This search looks for the biaxial strain in the (0001) plane that gives ZnSiN2 (P3m1) a density of 4.76 g/cm³, with a tolerance of 0.01 g/cm³. All runs use PBEsol in SIESTA 5.4.2. Runs are available only at 0, +0.75, +1.5 and +2.25 %.

At 0 %, the first result is 4.82 g/cm³.

It is known that stretching a crystal usually lowers its density. The value so far being too high, +0.75 % was chosen next and gave 4.76 g/cm³.

The value is close enough to the target, so no further run is needed. The search took two runs.